Our goal was a mean nearest-neighbour distance of 2.0490 Å, within 0.0010 Å, for HfO2 (P4_2/nmc). The question was which thickness of a film with (100) faces gave this, and we found out by calculation with SevenNet-l3i5+D3(BJ) in SevenNet. We restricted ourselves to 5.3, 8.9, 12.4 and 16 Å, because no calculations could be carried out at any other setting.

Our first run was at 5.3 Å. It gave 2.0768 Å. We had started at one end of the range, and the result there was already too high. Because no setting lay further out on that side, the search could only continue in the other direction. The next run used 8.9 Å and returned 2.0566 Å. The last step went the right way but not far enough. We moved further, to 16 Å, and got 2.0486 Å. This result was within the tolerance. At 16 Å, the value was 2.0486 Å, close enough to 2.0490 Å, after three runs.

Here are all of the runs from this walkthrough, listed in the order they were made.

| thickness (Å) | mean nearest-neighbour distance (Å) |
|---|---|
| 5.3 | 2.0768 |
| 8.9 | 2.0566 |
| 16 | 2.0486 |